Which of 11 point defects in crystals that contain oxygen reaches a substitution energy of 11.44 eV, within 0.30 eV? Candidates are calculated one after another with r2SCAN+D3(BJ)-ATM in the unnamed plane-wave code.

The candidates and their distances to the site's neighbours, from earlier calculations:

```
candidate	crystal structure	defect	mean distance to neighbours (Å)
MgSb2O6	P4_2/mnm	F-doped, cell of 36 atoms	2.151
BaRuO3	P6_3/mmc	S-doped, cell of 30 atoms	2.267
Mg3Nb6O11	P-3m1	P-doped, cell of 40 atoms	2.418
CaO	rock salt	Si-doped, cell of 32 atoms	2.649
YTaO4	P2/c	Ca-doped, cell of 24 atoms	2.423
Mg2ZnCdO4	P4/mmm	P-doped, cell of 32 atoms	2.380
AlAgO2	Pna2_1	S-doped, cell of 32 atoms	2.240
SrTiO3	I4/mcm	W-doped, cell of 40 atoms	1.931
LaCO	C2/m	P-doped, cell of 24 atoms	1.617
NbInO4	P2/c	Si-doped, cell of 24 atoms	1.852
Mg2GeO4	spinel	Sn-doped, cell of 56 atoms	1.953
```

Among point defects in crystals that contain oxygen, a larger distance to the site's neighbours has mostly gone with a higher substitution energy in earlier results. The search uses this to choose candidates. The search starts with P-doped Mg2ZnCdO4: substitution energy is 7.19 eV. Si-doped CaO follows, chosen for its larger distance to the site's neighbours of 2.649 Å. Result: 11.30 eV. The result lies within the tolerance, so the search stops at this crystal.